Goal: a width of the top valence band of 1.06 eV (within 0.05 eV) for NaBr (rock salt), to be reached by adjusting the pressure. All runs used PBE in the unnamed plane-wave code. The runs were limited to -2, -1, 0, 1.8, 4.2, 9, 18, 30, 45 and 60 GPa. No other settings were possible.

The first run, at 0 GPa, gave 0.79 eV. Too low. With only one point the direction was not known, so a second run followed at -2 GPa, giving 0.61 eV. Since the last step had gone the wrong way, a run on the other side, at 4.2 GPa, was made next. It gave 1.03 eV. This result was close enough to the target of 1.06 eV, within the tolerance, and the search was finished.

All runs described above are listed below in the order they were made.

| pressure (GPa) | top valence band width (eV) |
|---|---|
| 0 | 0.79 |
| -2 | 0.61 |
| 4.2 | 1.03 |